On the biaxial strain in the (001) plane required for a given volume per atom in Mg2ZnCdS4 (I-42m)

Using CP2K 2026.2 and LDA, a series of runs was performed on Mg2ZnCdS4 (I-42m) to locate the biaxial strain in the (001) plane at which its volume per atom equals 21.73 Å³ within 0.03 Å³. Calculations are available only at -2.4, -1.2, 0, +1.2 and +2.4 %.

The value obtained at 0 %, the starting point, is 21.88 Å³. So far the value is too high. It is known that stretching a crystal usually gives it more volume. The search therefore continues with -2.4 %, and the result is 21.53 Å³. From a linear estimate based on the last two runs, about -1.0 % is expected to give the target. The calculation is therefore run at -1.2 % and returns 21.72 Å³. As this lies within the tolerance around the target value, 21.73 Å³, the search stops here after three runs.